### Screening crystals of three elements for a target minimum direct gap

Which of these 10 crystals of three elements has a minimum direct gap of 2.033 eV, within 0.100 eV? We calculate the minimum direct gap one candidate at a time, using r2SCAN in VASP 6.6.1.

The mean atomic mass of each candidate is already known:

| candidate | structure | mean atomic mass (u) |
|---|---|---|
| HfSn3O8 | I-42m | 55.2 |
| Li2CO3 | P6_3/mmc | 12.3 |
| Na3SbSe4 | I-43m | 63.3 |
| Sr2IN | R-3m | 79.0 |
| Ca4Te3Se | P-4m2 | 77.8 |
| WMoO6 | Pc | 47.0 |
| Si2GeSn | Pmm2 | 61.9 |
| MgCd2Te3 | Cmc2_1 | 105.3 |
| NaSbN2 | R-3m | 43.2 |
| Al4InN5 | R-3m | 29.3 |

For crystals of three elements, earlier results show a trend: those with a higher mean atomic mass mostly have a smaller minimum direct gap. The search uses this.

Run 1 is Ca4Te3Se. The minimum direct gap comes out at 3.077 eV.

Too high, so we look for a higher mean atomic mass. MgCd2Te3 has 105.3 u. It gives 1.771 eV.

Too low, so we look for a lower mean atomic mass. Sr2IN has 79.0 u. It gives 2.256 eV.

Search closed. Based on the results so far and the search rule, the target crystal should have a mean atomic mass between 79.0 u and 105.3 u. No untried candidate falls in that range. The closest result was that of Sr2IN, at 2.256 eV.